Task: tune the thickness of a film with (110) faces until SiS2 (I-42d) has a minimum direct gap of 2.371 eV, within 0.010 eV. All runs are PBE in GPAW 26.7.0. The available settings are limited to 6, 8, 10 and 12 Å, and the answer must be sought among these.

We started at 12 Å and got 2.492 eV.
Since the first run already used an extreme setting and its value was too high, the search can only move one way. 10 Å is next and gives 2.479 eV.
Good direction, too small a step. Going further to 8 Å gives 2.369 eV.
This falls within the tolerance of the target, and the search ends after three runs.